We search 13 crystals that contain arsenic for one with a minimum direct gap of 1.68 eV, give or take 0.07 eV, running PBEsol in FLEUR MaX-R8.1 for one candidate at a time. We take structures that were relaxed beforehand with PBE, not with the method of these calculations. Each candidate comes with a known mean atomic mass, as follows:

| candidate | structure | mean atomic mass (u) |
|---|---|---|
| Na2Mn2AsP | P4mm | 43.63 |
| Al2GaAs2P | P3m1 | 50.75 |
| NaLaAsI | P4/mmm | 90.93 |
| Al2InAs3 | P3m1 | 65.59 |
| AlInAsP | R3m | 61.92 |
| AgAsS2 | R-3m | 61.73 |
| K2CuAs | Cmcm | 54.17 |
| Al3AsP2 | Imm2 | 36.30 |
| Sr4As2O | I4/mmm | 73.76 |
| B6As | R-3m | 19.97 |
| Ga2AsP | R3m | 61.34 |
| LiBeAs | P4/nmm | 30.29 |
| Al2AsP | R3m | 39.96 |

The choice follows a trend from earlier results: in crystals that contain arsenic, the mean atomic mass and minimum direct gap mostly move in opposite directions, so a higher mean atomic mass points to a smaller minimum direct gap.

1. We start with Ga2AsP and get 0.66 eV.
2. Too low. We pick LiBeAs with a lower mean atomic mass of 30.29 u and obtain 1.27 eV.
3. Below target, so a lower mean atomic mass is next: B6As (19.97 u) gives 2.60 eV.

The search ends with no match after three runs. Judging by the results and the guiding rule, the wanted mean atomic mass lies between 19.97 u and 30.29 u, but the untried candidates offer nothing there. The best result remains 1.27 eV for LiBeAs.